To find the biaxial strain in the (100) plane that gives ZrNb2MoN4 (Cm) a volume per atom of 11.341 Å³ within 0.020 Å³, I ran PET-OMat-S calculations in UPET 0.3.1. Runs are possible only at 0, +1, +2 and +3 %.

Starting at 0 % gives 11.192 Å³. The value so far is too low. Since stretching a crystal usually gives it more volume, the next run was +2 %, which gave 11.495 Å³. A linear estimate through the last two runs gives about +1.0 %. +1 % is the nearest setting there, with 11.348 Å³. This meets the target of 11.341 Å³ within the tolerance, and the search stops after three runs.